A target band gap among crystals that contain cadmium

The target is a band gap of 0.81 eV, with a tolerance of 0.05 eV, and the candidates are 13 crystals that contain cadmium. Their band gap is calculated one by one with PBE in VASP 6.6.1.

The following table collects the formation energy of every candidate, taken from earlier calculations.

```
candidate,structure,formation energy (eV/atom)
MnZn2CdO4,P3m1,-1.27
Cd4SeS3,Amm2,-0.63
In2Cd3SiO8,Cm,-1.51
CdHg2Te2S,P3m1,-0.26
MgCd3Se2S2,P-42m,-0.80
ScCdAg2,Heusler,-0.25
MgZnCdO3,Imm2,-1.68
ScCdGe,P6_3mc,-0.32
CdHgS2,P3m1,-0.38
InCd2C,Cmcm,0.85
BeCd3Se2S2,P3m1,-0.59
Zn3Cd2TeS4,R3m,-0.60
Cd2SeSO8,Pm,-1.10
```

Among crystals that contain cadmium, earlier results show that those with a higher formation energy mostly have a smaller band gap. This trend guided the choice of candidates.

1. Starting with MnZn2CdO4, the calculated band gap is 0.00 eV.
2. The value falls short of the target, and the search therefore moves to a lower formation energy. For MgZnCdO3, with a formation energy of -1.68 eV/atom, the result is 0.76 eV.

This value meets the target within the tolerance, so this crystal is the one being looked for.